The band gap of CaO (rock salt) as a function of share of O replaced by S

At which share of O replaced by S does the band gap of CaO (rock salt) come to 6.40 eV, within 0.10 eV? I answered this with PBE0@PBE calculations in GPAW. Before these calculations, the crystal structures were relaxed with PBEsol. The settings are limited to 0, 25, 50, 75 and 100 %, so any run has to use one of them.

The search began at 50 %, with a result of 4.60 eV.

The value is too low, and one run alone does not show the direction. A second run at 100 % gave 4.18 eV.

This took the value further from the target. I went the other way, to 25 %, and got 5.33 eV.

Since the last step helped but fell short, I moved on to 0 %, which gave 6.36 eV.

Since this lies within the tolerance, no further runs were needed. The search took four runs in total.

For reference, here are all of these runs in the order they were carried out.

```
share replaced (%)  band gap (eV)
50                           4.60
100                          4.18
25                           5.33
0                            6.36
```